Which share of Cl replaced by Br brings the longitudinal speed of sound of RbCl (rock salt) to 2.810 km/s? We accept anything within 0.030 km/s. To find out, we run PBEsol in VASP. Nothing between the listed points is computed. The available settings are 0, 25, 50, 75 and 100 %.

We start at 0 %. The result is 3.119 km/s.

With the extreme setting yielding an excessive value in the first run, the remaining candidates all lie on a single side. The subsequent calculation at 25 % returns 2.964 km/s.

From a straight line through the last two runs, the target sits at roughly 50 %. Running at 50 %, the closest option, gives 2.829 km/s.

This is close enough to 2.810 km/s. We are done, after three runs.